Thickness of a film with (110) faces and the mean nearest-neighbour distance of LiHg (CsCl type)

The target was a mean nearest-neighbour distance of 2.9357 Å, within 0.0030 Å, for LiHg (CsCl type), to be reached by choosing the thickness of a film with (110) faces. The calculations were done with MACE-MPA-0 in MACE. Only 4.6, 6.9, 9.2 and 11.5 Å were available as settings for the runs.

At 11.5 Å, the first result was 2.8693 Å. The value from the first run, made at the edge of the available settings, was too low. This left settings on one side only. 9.2 Å came next and gave 2.8716 Å.

Continuing the same way, the next run was made at 4.6 Å, giving 2.9338 Å. That value was close enough to 2.9357 Å, and the search stopped there, having taken three runs.